## Looking through crystals that contain cobalt for a wanted Fermi velocity

Aim: among 10 crystals that contain cobalt, find one with a Fermi velocity of 3.18 ×10⁵ m/s (tolerance 0.03 ×10⁵ m/s). Each candidate is calculated in turn with LDA, using Elk. Geometries: taken from a prior relaxation with r2SCAN.

Before starting, the mean atomic mass of each crystal is available, as follows.

```
candidate   structure  mean atomic mass (u)
TaCo2Ir        P4/mmm                 122.8
CoSi2        fluorite                  38.4
CoAu3      Cu3Au type                 162.5
TiAl2Co        P4/mmm                  40.2
TaAlCoCu         Pmm2                  82.6
TiAlCoCu         Pmm2                  49.3
NbCo2Ir        P4/mmm                 100.7
AlCoCuW          P4mm                  83.3
TiCo2Ir        P4/mmm                  89.5
HfAlCoCu         Pmm2                  82.0
```

Past results for crystals that contain cobalt: where the mean atomic mass is higher, the Fermi velocity is mostly lower. Choosing candidates on that basis.

Run 1: TaCo2Ir, with a Fermi velocity of 3.10 ×10⁵ m/s. Too low, so next a crystal with a lower mean atomic mass: NbCo2Ir (mean atomic mass 100.7 u), which gives 3.19 ×10⁵ m/s. Match found: this is the crystal that was looked for. Search closed.